## Sc2InBiN4 (P4/mmm): adjusting biaxial strain in the (001) plane to reach a wanted volume per atom

We want to find the biaxial strain in the (001) plane at which Sc2InBiN4 (P4/mmm) has a volume per atom of 12.64 Å³, within 0.04 Å³. The runs are done with PBEsol, using VASP 6.6.1. It is worth stating the constraint explicitly: the only settings available for runs are -2, -1, 0, +1 and +2 %.

Starting at 0 %, we find 12.97 Å³. The value so far is too high. Since stretching a crystal usually gives it more volume, the next setting should lie on the side this indicates, and so we take -2 %, which gives 12.62 Å³. The result is close enough to the target of 12.64 Å³, and no further runs are needed.